To find out at which share of Cl replaced by Br the volume per atom of KCl (CsCl type) equals 26.301 Å³ within 0.200 Å³, a series of r2SCAN+D4 runs was made in VASP 6.6.1. The available runs cover 0, 25, 50, 75 and 100 %, and nothing in between or beyond.

We start at 100 %, which gives 30.919 Å³. An extreme setting was tried first. The value there is too high. Only one direction is left open. Setting 75 % is run next. It yields 29.895 Å³. Right direction, too small a step. A run further along, at 50 %, comes out at 28.785 Å³. Since the last step helped but not enough, we push on to 25 %, which gives 27.624 Å³. Still short of the target, though moving the right way. Going on to 0 % gives 26.406 Å³. This is close enough to the target of 26.301 Å³, and the search ends after five runs.